Among 9 point defects in crystals that contain selenium, one with a change in volume per atom of 2.0 % within 0.1 % is sought. Candidates are calculated one after the other with rSCAN using VASP 6.6.1. For each candidate, the distance to the site's neighbours has been determined in previous calculations, as summarised in the table below.

| candidate | crystal structure | defect | mean distance to neighbours (Å) |
|---|---|---|---|
| CdSe | wurtzite | Bi-doped, cell of 36 atoms | 2.8422 |
| GaInSe2 | P4/mmm | 25% Si | 2.7671 |
| Cu2SeO | P-4m2 | 25% F | 2.0893 |
| Li4SeS | R-3m | 25% As | 2.5947 |
| PbSe2 | I4/mcm | 25% V | 2.8392 |
| Cd4Te3Se | P-43m | Bi-doped, cell of 32 atoms | 2.8465 |
| MgCd6Te6Se | Cm | 8.33% In | 2.8586 |
| Mg3PbTe2Se2 | R3m | Ag-doped, cell of 32 atoms | 2.9126 |
| PdSe2 | Pa-3 | Bi-doped, cell of 24 atoms | 2.7133 |

For point defects in crystals that contain selenium, previous results suggest that the distance to the site's neighbours and the change in volume per atom tend to move in opposite directions: those with a larger distance to the site's neighbours mostly have a smaller change in volume per atom. This serves as a guide in the present search. The calculation for Bi-doped Cd4Te3Se, taken first, gives 1.6 %. The result is below the target, which points to a crystal with a smaller distance to the site's neighbours. For PbSe2 with 25% V, with a distance to the site's neighbours of 2.8392 Å, the value obtained is -7.9 %. Against the expected tendency, PbSe2 with 25% V takes the value further from the target. Evidently, the distance to the site's neighbours does not determine the outcome on its own. To raise the result, a candidate with a smaller distance to the site's neighbours is selected, namely Cu2SeO with 25% F (2.0893 Å). It yields 2.1 %. The deviation from the target lies within the tolerance. This crystal is accordingly the one sought, found after three runs.